Which of 9 films that contain aluminium has an ionisation energy of 8.33 eV, within 0.07 eV? The ionisation energy was calculated for one candidate at a time with HSEsol in VASP. Structural relaxation was carried out beforehand with PBE, and the resulting structures were used without further change. The table below gives, for each candidate, the band gap obtained in earlier calculations.

```
candidate,crystal structure,film,band gap (eV)
AlAs(110),zinc blende,8.1 Å,1.799
AlGa2Sb2As(11-20),P3m1,8.6 Å,1.407
Al2S3(10-11),R-3c,5.0 Å,2.963
Al2O3(100),C2/m,5.8 Å,5.876
Al3As2P(11-20),P3m1,4.0 Å,2.757
AlP(110),zinc blende,7.8 Å,2.111
AlGaSbAs(11-20),P3m1,4.2 Å,2.270
AlGa2As3(100),I-4m2,4.1 Å,2.318
YAlO3(11-20),R-3c,10.6 Å,5.498
```

Earlier results for films that contain aluminium show that those with a larger band gap mostly have a higher ionisation energy. This tendency guides the choice of the next candidate. Starting with AlAs(110), the result is 5.88 eV. The next candidate is YAlO3(11-20), selected for its larger band gap of 5.498 eV, since the previous value was too low. Its result is 7.65 eV. As the result falls short of the target, the search moves to a larger band gap. The next candidate, Al2O3(100) (5.876 eV), yields 8.32 eV. The search ends with Al2O3(100), whose value of 8.32 eV meets the target. In total, three runs were needed.